Sheets that contain selenium: looking for a chosen ionisation energy

Which of 10 sheets that contain selenium has an ionisation energy of 5.3 eV, within 0.1 eV? We calculate the ionisation energy one candidate at a time with r2SCAN in GPAW. The geometries come from an earlier relaxation with rev-vdW-DF2.

For each candidate, the band gap from earlier calculations is as follows.

| candidate | form | band gap (eV) |
|---|---|---|
| WSe2 | parallel, Se over Se | 1.6 |
| WMoTe2Se2 | single layer | 1.4 |
| Ge2SeS | 3 layers | 1.3 |
| PtSe2 | single layer | 1.5 |
| Ge2TeSe | single layer | 0.6 |
| WTeSe | 4 layers | 0.4 |
| Ge4Se3S | single layer | 1.4 |
| GaSe | 3 layers | 1.7 |
| Pb2TeSe | single layer | 1.1 |
| GeSe | 4 layers | 1.0 |

Among sheets that contain selenium, a larger band gap has mostly gone with a higher ionisation energy in earlier results. We use that to guide the choice.

The first candidate is WMoTe2Se2, and its ionisation energy comes out as 5.0 eV. Below the target. WSe2 has a larger band gap, 1.6 eV, and gives 5.3 eV. With that, the crystal we were after is found, after two runs.